Selecting from crystals that contain silicon by longitudinal speed of sound

This section describes a search among 14 crystals that contain silicon for a longitudinal speed of sound of 5.88 km/s, within a tolerance of 0.20 km/s. Each candidate was calculated in turn with LDA as implemented in VASP.

Earlier calculations give the volume per atom of every candidate. These values are collected in the table below.

```
candidate        structure  volume per atom (Å³)
Si7PbC8               P3m1                11.046
TiTaSi2               Pmmm                14.575
WSi2                I4/mmm                13.243
Si2Pb3C              I-4m2                25.060
SiGe           zinc blende                20.851
LiIr2Si            Heusler                11.821
BaSr2Al3Si3H3           R3                18.564
NbSiC2              P6_3mc                11.971
SiPbO4                Cmmm                10.581
SiC               wurtzite                10.221
LiCo2Si            Heusler                 9.619
Ni2PdPtSi2            P3m1                12.790
SiGeSe2S2               C2                23.220
Ni3Si           Cu3Au type                10.119
```

Earlier results for crystals that contain silicon show that those with a larger volume per atom mostly have a lower longitudinal speed of sound. We use this to guide the choice of candidates.

The first candidate is SiGeSe2S2, whose longitudinal speed of sound comes out as 3.52 km/s. This is below the target, so we turned to BaSr2Al3Si3H3, whose volume per atom of 18.564 Å³ is smaller. Its result is 5.70 km/s. That matches the target of 5.88 km/s, so this is the crystal sought, found after two runs.